### Finding the biaxial strain in the (100) plane that gives Ga2AsP (P-4m2) the wanted density

This search concerns Ga2AsP (P-4m2). We want the biaxial strain in the (100) plane at which its density is 4.779 g/cm³, within 0.010 g/cm³. All runs use PBEsol in Quantum ESPRESSO. Pick the setting from this list: -1, 0, +1 and +2 %. Other values cannot be run.

At -1 %, the first run gives 4.845 g/cm³. The value so far is too high. Since stretching a crystal usually lowers its density, we move to +1 %. It gives 4.706 g/cm³. From the last two runs, a straight line points to about -0.1 %. We use 0 %, the nearest available setting. The result is 4.774 g/cm³. This is within the tolerance, so the search ends.

For reference, the table below lists the runs in the order in which they were carried out.

<table>
<tr><th>strain (%)</th><th>density (g/cm³)</th></tr>
<tr><td>-1</td><td>4.845</td></tr>
<tr><td>1</td><td>4.706</td></tr>
<tr><td>0</td><td>4.774</td></tr>
</table>